The task is to find which of 11 crystals of space group Immm has a formation energy of -0.5354 eV/atom, within 0.0600 eV/atom. We calculate the formation energy for one candidate at a time with PBEsol in VASP 6.6.1. We start from the mean nearest-neighbour distance of each candidate, which earlier calculations provide. The table shows the values.

```
candidate	mean nearest-neighbour distance (Å)
Zr3V2N5	2.17
Ni2IrSi6	2.34
PtRu2	2.64
Ca3Zn4As4	2.65
Ta2WMo	2.75
TaMo3	2.72
LuTa2AlO8	1.96
Ni4Rh	2.44
NbMo3	2.72
Cu5Br2Cl3	2.51
VMo3	2.67
```

The choice is guided by what earlier results show for crystals of space group Immm: where the mean nearest-neighbour distance is larger, the formation energy is mostly higher as well.

Our first candidate, Zr3V2N5, gives a formation energy of -1.5521 eV/atom.

That is too low, so we move to a crystal with a larger mean nearest-neighbour distance: Ni4Rh, at 2.44 Å. It gives 0.0378 eV/atom.

A straight line through the last two results puts the target at a mean nearest-neighbour distance of about 2.34 Å. Among the remaining candidates, Ni2IrSi6 comes nearest (2.34 Å), and it gives -0.5225 eV/atom.

This is the crystal we were looking for, so the search stops here.